## Maximum zone-centre phonon frequency without LO shift of Si (Ia-3) as a function of biaxial strain in the (001) plane

At which biaxial strain in the (001) plane does the maximum zone-centre phonon frequency without LO shift of Si (Ia-3) come to 458.29 cm⁻¹, within 2.00 cm⁻¹? The question is addressed by calculations with PBE, carried out in VASP. Calculations are available only at -1.5, 0, +1.5 and +3 %, so the question can be answered only for these settings.

A first calculation is made at +3 % and gives 418.70 cm⁻¹. Because the opening run at the extreme end of the range already produced a value below the target, the search could move in one direction only. At 0 % the result was 436.97 cm⁻¹. The last step moved in the right direction but not far enough. A run further on, at -1.5 %, gives 459.59 cm⁻¹. With this value inside the tolerance, no further runs are needed.